The question is at which biaxial strain in the (100) plane the volume per atom of ZrPtS4 (P2/m) equals 19.44 Å³, to within 0.04 Å³. It is answered by PBE+D3(BJ) calculations carried out in VASP 6.6.1. Runs are available only at the following settings: -3, -2, -1 and 0 %.

The initial calculation at 0 % yields 19.68 Å³. The current result is too high. It is known that stretching a crystal usually gives it more volume. Accordingly, -2 % is chosen next. Result: 19.21 Å³.

The last two results, joined by a straight line, put the target near -1.0 %. The run is made at -1 %, the closest available setting, and gives 19.45 Å³. This is within the tolerance, and the search ends.